Which of 10 crystals that contain carbon reaches an effective electron mass of 1.025 mₑ, within 0.020 mₑ? To answer this, the effective electron mass is computed with PBE in GPAW 26.7.0 for one candidate at a time.

As a starting point, the workflow draws on earlier calculations of the band gap, listed here for every candidate.

```
candidate,structure,band gap (eV)
Ca4CSI2,C2/m,0.9
TiSi3C4,P3m1,1.0
Na2PdC2,P-3m1,0.8
CO2,P4_12_12,6.6
HfC,zinc blende,0.3
ZrSi7C8,Pm,1.4
SiCO4,F-43m,5.7
GeC7,P-43m,2.4
KSrCO3F,P-6m2,4.1
BaTeCNCl,P2_1/m,2.7
```

Earlier results for crystals that contain carbon indicate that a larger band gap mostly goes with a larger effective electron mass, and the workflow uses this to choose among the candidates.

For KSrCO3F, the first crystal calculated, the effective electron mass is 0.613 mₑ.

With the last result too low, CO2 is chosen next for its larger band gap of 6.6 eV. Its calculation gives 1.014 mₑ.

Since the result lies within the tolerance around the target of 1.025 mₑ, this crystal is the one sought, and the search is complete.